## Finding a specified maximum lasting d-shell moment among crystals that contain nickel

This protocol describes a search through 8 crystals that contain nickel for a maximum lasting d-shell moment of 0.300 μB, within 0.010 μB. The candidates are calculated one by one with w2dynamics at the PBEsol+DMFT level. The crystal structures had been relaxed with r2SCAN before these calculations. The DMFT results are for the paramagnetic state at 600 K. Previous calculations provide the maximum instantaneous d-shell moment of all candidates, and we summarise them in the table that follows.

| candidate | structure | max. instantaneous moment of a d shell (μB) |
|---|---|---|
| Al2CoNi | Heusler | 1.338 |
| NiAu5Sn6 | R-3 | 0.944 |
| CaNiO2 | P4/mmm | 1.834 |
| InNiCu2 | P4/mmm | 0.951 |
| ZrZnNi4 | F-43m | 1.003 |
| AlGaNi2 | Heusler | 0.941 |
| Nb2Al3Ni | P6_3/mmc | 1.740 |
| SrCaNi8Sn4 | I422 | 0.956 |

Earlier results for crystals that contain nickel show that those with a larger maximum instantaneous d-shell moment mostly have a larger maximum lasting d-shell moment. This guides the choice of the next candidate.

The first candidate is AlGaNi2. Its maximum lasting d-shell moment comes out as 0.043 μB.

The value falls short of the target. A candidate with a larger maximum instantaneous d-shell moment is ZrZnNi4 (1.003 μB), and its result is 0.072 μB.

Since we are below the target, we move to a larger maximum instantaneous d-shell moment. Al2CoNi, at 1.338 μB, gives 0.344 μB.

At this point the protocol stops. The rule we followed, together with the results collected so far, places the maximum instantaneous d-shell moment of the wanted crystal between 1.003 μB and 1.338 μB. No candidate that remains untried has a maximum instantaneous d-shell moment in that interval. The nearest value we obtained was 0.344 μB, for Al2CoNi.